## A wanted pressure for CdSe (zinc blende): finding the right uniaxial strain along z

In this example, the uniaxial strain along z is sought at which the pressure of CdSe (zinc blende) reaches -0.51 GPa, within 0.06 GPa. The question is answered by calculations with r2SCAN in the unnamed code. It should be kept in mind that runs are possible at +0.5, +1, +1.5, +2, +2.5 and +3 % and at no other settings.

The first run is made at +2.5 %, and a value of -1.21 GPa is obtained. A value that is too low has been obtained. As stretching a crystal lowers the pressure in it, the next run is made at +2 %. This run yields -0.98 GPa. A linear estimate from the last two runs puts the target at about +0.98 %. Since the nearest setting that can be used is +1 %, the next run is made there. It gives -0.50 GPa. This is within the tolerance, so the search is complete.